To find at which pressure the mean nearest-neighbour distance of Au4NF (P-43m) comes to 2.009 Å, within 0.003 Å, we ran calculations with PW91 in SIESTA 5.4.2. Only the settings 0, 2.5, 5 and 10 GPa can be used for the calculations.

Starting at 0 GPa, the calculation gives 2.038 Å. With the result too high, the choice of the next setting follows from the fact that pressure usually brings the atoms closer together. Running 2.5 GPa gives 2.022 Å. A linear estimate from the last two runs puts the target at about 4.5 GPa. We run the nearest available setting, 5 GPa, and get 2.009 Å. This meets the tolerance, and no further runs are needed.